We want the biaxial strain in the (001) plane at which the maximum zone-centre phonon frequency without LO shift of ThRu2 (cubic Laves) comes to 40.4 cm⁻¹, give or take 1.0 cm⁻¹. Calculations with CHGNet 0.3.0 in the chgnet package should tell us. For this study, runs are limited to -1, 0, +1 and +2 %, with nothing in between.

First up is +1 %, giving 48.3 cm⁻¹. Too high so far. One run is not enough to know which way to go, so a second one at 0 % follows, giving 47.1 cm⁻¹. Right direction, not enough distance. The next run is further on, at −1 %, and gives 39.8 cm⁻¹. That result is within the tolerance, which wraps up the search after three runs. An interpolation between the runs gives about −0.92 % as the setting for exactly 40.4 cm⁻¹.